Which pressure brings the lattice parameter a of YSc3InN5 (Imm2) to 3.197 Å, within 0.003 Å? PBEsol calculations in Quantum ESPRESSO 7.5 give the answer. Calculations can be done at 0, 5, 10 and 15 GPa and at no other settings.

The search starts at 0 GPa, which gives 3.247 Å. The value so far is too high. Since pressure usually shortens the lattice parameters, the next run uses 10 GPa, which gives 3.199 Å. With this result inside the tolerance, the search is complete.